# Maximum zone-centre phonon frequency without LO shift among crystals of space group I-4

The aim is to find, among 13 crystals of space group I-4, one with a maximum zone-centre phonon frequency without LO shift of 957.29 cm⁻¹ within 30.00 cm⁻¹. Candidates are calculated one after the other with PET-OMat-S in UPET 0.3.1. The table below lists the bulk modulus of each candidate from earlier calculations.

\begin{tabular}{lr}
\hline
candidate & bulk modulus (GPa) \\
\hline
ZrSi5N8 & 218 \\
GaCuHg2Te4 & 40 \\
GaCu2BiSe4 & 53 \\
ScTlAg2S4 & 51 \\
AlGa4Sb5 & 47 \\
AlGa4P5 & 76 \\
CdCuGe2P4 & 72 \\
AlGa4As5 & 61 \\
BeAg2SnSe4 & 50 \\
LiBePS4 & 36 \\
HfSi5N8 & 220 \\
Al4GaP5 & 80 \\
Cd2GePbAs4 & 45 \\
\hline
\end{tabular}

Since earlier results for crystals of space group I-4 mostly pair a higher bulk modulus with a higher maximum zone-centre phonon frequency without LO shift, the candidates are chosen accordingly.

Starting with GaCu2BiSe4, the result is 210.04 cm⁻¹. This lies below the target. With its higher bulk modulus of 220 GPa, HfSi5N8 is calculated next and gives 933.92 cm⁻¹. This result lies within the tolerance, so this crystal is the one looked for.